The task is to find the biaxial strain in the (0001) plane at which the volume per atom of ScVC2 (R-3m) reaches 10.182 Å³, within 0.010 Å³. This is answered by calculations with LDA in VASP 6.6.1. The settings for which runs can be made are limited to -0.75, 0, +0.75 and +1.5 %. Values between or beyond these cannot be calculated.

The first run, at −0.75 %, gives 9.896 Å³. The result so far is too low, and since stretching a crystal usually gives it more volume, the setting +0.75 % is the appropriate next step. It gives 10.089 Å³.

The straight line through the two most recent results meets the target at roughly +1.47 %. At +1.5 %, the nearest setting available, the result is 10.186 Å³. The target is thus met within the tolerance, and the search concludes after three runs.